Finding the strain along [100] under uniaxial stress that gives K2Hg3Ge2S8 (C2) a wanted volume per atom

We want the volume per atom of K2Hg3Ge2S8 (C2) to come to 25.64 Å³, within 0.01 Å³, by changing the strain along [100] under uniaxial stress. Calculations with PBEsol in GPAW 26.7.0 show when it does. The choice is limited to -3, -1.5, 0, +1.5 and +3 %, the only settings at which runs can be made.

The first run, at 0 %, gives 25.71 Å³. Because stretching a crystal usually gives it more volume, a value that is too high points to -1.5 %. That run gives 25.68 Å³.

From the last two runs, a linear estimate puts the target at about -3.5 %. At -3 %, the nearest available setting, the result is 25.64 Å³. The result is within the tolerance, so no more runs are needed. The search took three runs.